Matching a wanted lattice parameter a in GaCuTeO (P3m1) by changing the pressure

I search for the pressure that gives GaCuTeO (P3m1) a lattice parameter a of 3.4977 Å, within 0.0030 Å. The runs use PBEsol in VASP. I can run the calculations at 0, 1.5, 3 and 4.5 GPa and at no other settings.

The first run, at 0 GPa, gives 3.5602 Å. The value so far is too high. Since pressure usually shortens the lattice parameters, I move to 3 GPa, which gives 3.5151 Å.

A straight line through the last two runs reaches the target at about 4.2 GPa. The nearest setting available is 4.5 GPa, and it gives 3.4958 Å. This lies within the tolerance, so I stop the search.